We want to find the pressure at which Sc (hcp) has an elastic constant C13 of 34.8 GPa, give or take 0.7 GPa. To find it, we run PBEsol in VASP. Runs exist for 0, 2, 4 and 6 GPa. Those are the only settings we can pick from.

At 0 GPa, the first calculation comes out at 30.0 GPa. So the opening run was at the edge of the range, and it gave too low a value. There is no room to go further out, which means every remaining candidate is on one side. We take 2 GPa next and get 34.9 GPa. So the answer is 2 GPa, where the result is 34.9 GPa. It took two runs to get there.